## Finding the biaxial strain in the (001) plane that gives NaNiO2 (C2/m) a chosen density

At which biaxial strain in the (001) plane does the density of NaNiO2 (C2/m) come to 4.752 g/cm³, within 0.009 g/cm³? This is answered with PBEsol in VASP. Runs are available only at -1.5, -0.75, 0, +0.75 and +1.5 %.

A first run is made at 0 %. The result is 4.824 g/cm³. The next run uses +0.75 % and gives 4.778 g/cm³. This choice follows from the last result, which was too high, and from the fact that stretching a crystal usually lowers its density. By a linear estimate from the last two runs, the target lies at about +1.17 %. The next run is at +1.5 %, the closest setting. It gives 4.732 g/cm³. Neither +0.75 % nor +1.5 % reaches 4.752 g/cm³ within the tolerance, though the target lies between their results. These two settings are neighbours, so no setting fits. Of the two, +1.5 % is closer, with 4.732 g/cm³. A straight line through both results meets the target near +1.17 %.

The table below lists all runs in the order in which they were made.

| strain (%) | density (g/cm³) |
|---|---|
| 0 | 4.824 |
| 0.75 | 4.778 |
| 1.5 | 4.732 |